The aim was to identify the pressure at which FeC5O5 (C2/c) has a minimum direct gap of 3.68 eV, within 0.01 eV. To this end, r2SCAN+rVV10 calculations were carried out with the unnamed plane-wave code. The search is limited to the values 0, 2, 4 and 6 GPa, at which calculations can be performed.

At 2 GPa, a value of 3.77 eV was obtained. As the result exceeded the target and one run does not indicate the direction, a second calculation was performed at 6 GPa, yielding 3.68 eV. The deviation from the target of 3.68 eV is smaller than the tolerance, and the search was stopped at this point.